At what biaxial strain in its plane does the band gap of GaTlS2 (single layer) reach 1.199 eV, within 0.007 eV? Calculations with LDA in GPAW 26.7.0 answer the question. The calculations could be run only at -1, 0, +1 and +2 %.

The first run, at 0 %, gives 1.219 eV. The result lies above the target. A second run, at +2 %, is needed to find the direction. It yields 1.153 eV.

A linear estimate from the last two runs puts the target near +0.6 %. We run at +1 %, the nearest setting. The result is 1.184 eV. Here the search comes up empty. The target of 1.199 eV falls between the results of the neighbouring settings 0 % and +1 %. Neither one is close enough. +1 % comes nearest, with 1.184 eV. Interpolating in a straight line suggests the target would be reached at about +0.6 %.